### Screening crystals with the cubic perovskite structure that contain oxygen for a given minimum direct gap

We search 9 crystals with the cubic perovskite structure that contain oxygen for a minimum direct gap of 1.186 eV, within 0.070 eV. Each candidate is calculated in turn with LDA in Quantum ESPRESSO. A separate relaxation with PBEsol gave the crystal structures used here. For all candidates, the mean atomic mass is known in advance. It is given below.

\begin{tabular}{lr}
\hline
candidate & mean atomic mass (u) \\
\hline
YAlO3 & 32.8 \\
YBO3 & 29.5 \\
KTaO3 & 53.6 \\
BaSnO3 & 60.8 \\
BaZrO3 & 55.3 \\
SrTiO3 & 36.7 \\
LiNbO3 & 29.6 \\
BaTiO3 & 46.6 \\
SrZrO3 & 45.4 \\
\hline
\end{tabular}

Earlier results for crystals with the cubic perovskite structure that contain oxygen show that those with a higher mean atomic mass mostly have a smaller minimum direct gap. This guides the choice of candidate.

1. We start with BaZrO3. The calculated minimum direct gap is 3.332 eV.
2. The value exceeds the target. A higher mean atomic mass is called for. BaSnO3 has 60.8 u and gives 1.226 eV.

The crystal matches the target within the tolerance. The search ends.